**Which of the crystals that contain sulfur has the wanted density**

Among 11 crystals that contain sulfur, we look for one with a density of 3.646 g/cm³ ± 0.100 g/cm³. Candidates are calculated one by one with PBE in the unnamed code. The table lists the known mean atomic mass of each candidate.

| candidate | mean atomic mass (u) |
|---|---|
| MoS (rock salt) | 64.00 |
| Ga2SeS3 (P6/mmm) | 52.43 |
| Zr3HfS8 (P2/m) | 59.05 |
| Si2Bi2S (P-3m1) | 101.24 |
| ZnCd3SO (P4/mmm) | 75.11 |
| Y2S (I4_1/amd) | 69.96 |
| TiAsS3 (cubic perovskite) | 43.79 |
| CdHgS2 (P-6m2) | 94.28 |
| In2SiS (P4/mmm) | 72.45 |
| PtS (P4_2/mmc) | 113.57 |
| BeCd2S3 (P4/mmm) | 55.00 |

Earlier results for crystals that contain sulfur show that those with a higher mean atomic mass mostly have a higher density. This guides the choice.

Starting with Y2S, the calculation gives 4.354 g/cm³. The value exceeds the target, so the choice moves to a lower mean atomic mass. MoS (64.00 u) gives 6.983 g/cm³. Against the rule of thumb, the result for MoS lies further from the target. Mean atomic mass alone does not decide the outcome, and the search goes on. Since the value is too high, the next candidate has a lower mean atomic mass: TiAsS3, with 43.79 u. Result: 3.540 g/cm³. A straight line through the last two results puts the target at a mean atomic mass of about 44.41 u. Of those left, Ga2SeS3 (52.43 u) is nearest and gives 2.561 g/cm³. Ga2SeS3 does not follow the guide, as its result moved away from the target. So more than mean atomic mass matters, and the search continues. To raise the result, the next crystal has a higher mean atomic mass: Zr3HfS8, 59.05 u, giving 3.711 g/cm³. The search is over: this is the crystal sought. Total: five runs.